Among 12 crystals that contain indium, I looked for a shear modulus of 44 GPa to within 5 GPa, calculating one candidate at a time with PET-OMat-S+D3(BJ) in UPET 0.3.1. Earlier calculations already give the volume per atom of each candidate, and I have collected them in the table below.

<table>
<tr><th>candidate</th><th>volume per atom (Å³)</th></tr>
<tr><td>In2GeTe (I-42d)</td><td>32.88</td></tr>
<tr><td>Sc7InN8 (P2/m)</td><td>11.41</td></tr>
<tr><td>Al5In3Sb4As2P2 (Cm)</td><td>27.00</td></tr>
<tr><td>Ga4InAs5 (I-4)</td><td>23.98</td></tr>
<tr><td>Ga3In3Sb5P (P31m)</td><td>30.16</td></tr>
<tr><td>AlInCu2O4 (R-3m)</td><td>11.86</td></tr>
<tr><td>InAlSb2 (P-4m2)</td><td>31.92</td></tr>
<tr><td>Ga3In2Sb5 (I-4m2)</td><td>31.20</td></tr>
<tr><td>Al3Ga2InSb6 (C2)</td><td>29.91</td></tr>
<tr><td>Al2GaInN4 (P4/mmm)</td><td>9.87</td></tr>
<tr><td>ScInN2 (R3m)</td><td>15.02</td></tr>
<tr><td>Ti2InNi2P (R3m)</td><td>15.13</td></tr>
</table>

In earlier results for crystals that contain indium, a larger volume per atom is mostly paired with a lower shear modulus. I used that pattern to decide which candidate to try. The search opens with Al3Ga2InSb6, whose shear modulus turns out to be 26 GPa. The value is too low, so the next candidate has a smaller volume per atom: Al5In3Sb4As2P2, at 27.00 Å³, giving 28 GPa. That is too low, so next comes a crystal with a smaller volume per atom: Ga4InAs5, with 23.98 Å³. It gives 34 GPa. The result is below the target, so I picked ScInN2, whose volume per atom is smaller at 15.02 Å³. It gives 46 GPa. This is the crystal I was looking for, and the search ends after four runs.